The task is to find, among 9 crystals of space group C2/m that contain silver, one with a minimum optical phonon frequency of 36.3 cm⁻¹ ± 1.0 cm⁻¹. Candidates are calculated one after another with PET-MAD-S 1.6 in UPET.

The following values of volume per atom come from earlier calculations on the candidates.

| candidate | volume per atom (Å³) |
|---|---|
| Ag3SbTe4 | 27.18 |
| LiAg3Br4 | 23.42 |
| Hf4CuAg | 19.46 |
| NaAg4Cl5 | 21.64 |
| Ti2Ag5F13 | 13.45 |
| In5Ag2 | 22.55 |
| NaCo2AgO4 | 9.90 |
| Na2AgBi3S6 | 23.40 |
| Ag2Pt3 | 16.11 |

For crystals of space group C2/m that contain silver, earlier results suggest that the volume per atom and the minimum optical phonon frequency mostly move in opposite directions. Candidates with a larger volume per atom are therefore expected to have a lower minimum optical phonon frequency. The first run is for Ag2Pt3 and gives 79.3 cm⁻¹. Since the value is too high, the next crystal should have a larger volume per atom. The choice is Ag3SbTe4, at 27.18 Å³, and it yields 26.2 cm⁻¹. The straight line through the two latest results reaches the target at a volume per atom near 25.07 Å³, so LiAg3Br4, at 23.42 Å³ the nearest remaining choice, is calculated next. It gives 34.4 cm⁻¹. Joining the last two results by a straight line gives a volume per atom of roughly 22.55 Å³ for the target. The nearest candidate left is In5Ag2 (22.55 Å³), and it gives 36.6 cm⁻¹. The deviation is within the tolerance. The crystal sought has therefore been found after four runs.